For Sn2Se3S (P3m1), which biaxial strain in the (0001) plane brings the density to 5.883 g/cm³, within 0.004 g/cm³? Each trial is an LDA calculation in SIESTA. The available settings are -1, 0, +1 and +2 %. There are no runs at any other setting.

We start at -1 %. That gives 5.955 g/cm³. The value so far is too high. Since stretching a crystal usually lowers its density, the next setting to try is 0 %, on the side that this points to. It gives 5.914 g/cm³. On a straight line through the last two results, the target sits at about +0.8 %. At +1 %, the nearest setting, we get 5.881 g/cm³. Inside the tolerance. The search finishes after three runs.